The aim is to find, among 13 crystals of space group P3m1, a crystal whose minimum direct gap is 0.408 eV to within 0.100 eV. Candidates were calculated one after another using revTPSS in VASP 6.6.1. Before these calculations, all structures were relaxed with PBEsol.

For every candidate, the mean atomic mass is known beforehand and given below.

```
candidate   mean atomic mass (u)
ZrSiC2                        36
Ti3GeO8                       29
InBN2                         38
ScBN2                         21
ZnCd5S6                       68
TiSiC2                        25
Si4GeC5                       25
HfSiC2                        58
Sc3GaIn2N6                    43
GaAlSb2                       85
SnC                           65
AlGaIn4P6                     62
GeSn2Te2Se                   107
```

The selection is guided by earlier results for crystals of space group P3m1: in these, a higher mean atomic mass mostly goes with a smaller minimum direct gap. For Si4GeC5, the first candidate, the calculated minimum direct gap is 2.831 eV. The value lies above the target. GaAlSb2, whose mean atomic mass is higher at 85 u, is therefore calculated next and gives 0.431 eV. Since the value is within the tolerance, this crystal is identified as the one sought, and no further candidates need to be examined.